The task here is to find the biaxial strain in the (001) plane that brings the mean nearest-neighbour distance of Li2O (antifluorite) to 1.961 Å, with a tolerance of 0.002 Å. The answer comes from calculations with LDA using VASP 6.6.1. Calculations are available only at the following settings: -2, -1, 0, +1 and +2 %.

A first run at 0 % yields 1.950 Å. The value so far is too low. Since stretching a crystal usually moves its atoms apart, the next setting should lie on the side this indicates, so we try +1 %. It gives 1.962 Å. The result lies within the tolerance, so no further runs are needed. If we interpolate between the runs, exactly 1.961 Å corresponds to about +0.92 %.